# Required pressure for a target volume per atom in CoNi (P4/mmm)

For CoNi (P4/mmm), which pressure gives a volume per atom of 10.187 Å³ within 0.040 Å³? Calculations with SevenNet-0 in SevenNet 0.13.0 answer this. Runs are possible at 0, 5, 10 and 15 GPa only.

Start at 0 GPa. Result: 10.814 Å³.

It is known that pressure lowers the volume per atom. The value is too high, so 10 GPa is the next setting. It gives 10.209 Å³. The target was 10.187 Å³. This result is within the tolerance, so the search stops.